The question addressed is which pressure gives SrZrTi2O6 (P4/mmm) a density of 5.52 g/cm³ to within 0.02 g/cm³. The answer comes from a series of PBE calculations in VASP 6.6.1. Runs are possible only at the following settings: 0, 4, 8, 12 and 16 GPa.

At 0 GPa, the starting point, the result is 5.21 g/cm³. The latest result is too low. The next setting is taken from the side indicated by the fact that pressure raises the density, so the search proceeds to 4 GPa, where the value is 5.33 g/cm³.

Following a straight line through the previous two runs, the target should lie near 10.3 GPa. The nearest setting that can be used is 12 GPa, and it yields 5.53 g/cm³. The result is within the tolerance, so the workflow accepts it and stops the search.